The biaxial strain in the (0001) plane at which the volume per atom of ScAuSi (P-6m2) reaches 17.244 Å³, within 0.020 Å³, is determined from PBEsol calculations performed with GPAW. No settings other than -1.5, -1, -0.5 and 0 % were available for the calculations.

The first run, at -1 %, gives 17.136 Å³. The current value was too low. Given that stretching a crystal usually gives it more volume, a run at 0 % was carried out, and 17.335 Å³ was found.

A linear estimate from the last two runs places the target near -0.46 %, so the closest available setting, -0.5 %, is used next and yields 17.235 Å³. With this value, the target of 17.244 Å³ is reached within the tolerance after three runs, and the search was stopped.